At which biaxial strain in the (001) plane does the in-plane stress of PbC2O4 (P-1) reach 0.24 GPa, to within 0.05 GPa? Calculations with rev-vdW-DF2 in VASP are used to find out. A run may be requested at -1, -0.5, +0.5 and +1 %, but not at any other setting.

At -0.5 %, the starting point, the result is -0.27 GPa. As things stand the result is too low. We know that more stretching needs more tensile stress, and this points towards +1 %. That setting gives 0.51 GPa.

From the last two runs, a linear estimate places the target near +0.48 %. The run at +0.5 %, the nearest available, yields 0.27 GPa. That is close enough to the target to count, and the search ends here.

For reference, the runs are gathered below in the sequence in which they were performed.

| strain (%) | in-plane stress (GPa) |
|---|---|
| -0.5 | -0.27 |
| 1 | 0.51 |
| 0.5 | 0.27 |